**Finding the pressure that gives Zr2InS3 (P-3m1) a chosen mean nearest-neighbour distance**

The task is to find the pressure at which Zr2InS3 (P-3m1) has a mean nearest-neighbour distance of 2.7057 Å, within 0.0010 Å. Calculations with PBE, run in Quantum ESPRESSO, provide the answer. The available runs cover 0, 0.5, 1 and 1.5 GPa and nothing in between.

We start at 0 GPa and obtain 2.7246 Å. It is known that pressure usually brings the atoms closer together. With the current value too high, the search moves to 0.5 GPa and obtains 2.7146 Å. The last two results, joined by a straight line, suggest about 0.94 GPa. At 1 GPa, the nearest setting on offer, the value is 2.7058 Å. This result falls inside the tolerance, and the search stops here.